Which thickness of a film with (110) faces brings the ionisation energy of CsTlBrCl (P4mm) to 5.844 eV, within 0.005 eV, was established by successive HSE06@PBE calculations with GPAW 26.7.0. The underlying structures are those obtained from an earlier relaxation with PBE. Calculations are available only at 3.4, 6.9, 10.3 and 13.7 Å, so the search is confined to these settings.

The value obtained at 10.3 Å, the starting point, is 5.816 eV.

The result lies below the target. To find out which way to go, a further run at 3.4 Å was performed, which gives 5.866 eV.

Since the target falls between the values obtained at 3.4 Å and 10.3 Å, the setting 6.9 Å is tried next, yielding 5.841 eV.

This lies within the tolerance, and the search ended there.

In the table below, the runs described above appear in the sequence in which they were performed.

```
thickness (Å)  ionisation energy (eV)
10.3                            5.816
3.4                             5.866
6.9                             5.841
```